I want to find the share of Pb replaced by Sn at which PbSe (rock salt) has a volume per atom of 26.3 Å³, within 0.1 Å³. For this I use PET-OMAD-S in UPET. Keep in mind that the only settings I am able to compute are 0, 25, 50, 75 and 100 %.

My first calculation is at 0 %. It gives 28.4 Å³. My first run used a setting at one end of the range, and the value came out too high. That leaves settings on one side only, so I try 25 % next, which gives 27.9 Å³. I have not gone far enough yet, although the direction is right. At 75 % I get 26.9 Å³. The value moved towards the target without reaching it, so I go further, to 100 %. It gives 26.3 Å³. This is near enough to 26.3 Å³, and the search is finished.